This search concerns InSb (zinc blende). We want its mean nearest-neighbour distance to come to 2.8290 Å, within 0.0008 Å, by choosing the strain along [111] under uniaxial stress. Each setting is calculated with PBEsol in ABINIT 10.8.3. Settings in between cannot be run. The allowed settings are -1.6, -0.8, 0, +0.8 and +1.6 %.

We begin with -1.6 %. This gives 2.8066 Å. Our value is too low. It is known that stretching a crystal usually moves its atoms apart. This points to -0.8 % as the next setting. With -0.8 %, the value is 2.8161 Å. By a straight line through the last two points, the target lies at about +0.29 %. We run at 0 %, the nearest setting. This gives 2.8245 Å. Draw a straight line through the last two results. It meets the target near +0.43 %. The closest setting we can use is +0.8 %, which gives 2.8265 Å. The last two runs give a linear estimate of about +1.80 %. The nearest available setting is +1.6 %. There we get 2.8285 Å. The tolerance is met. The search took five runs in total.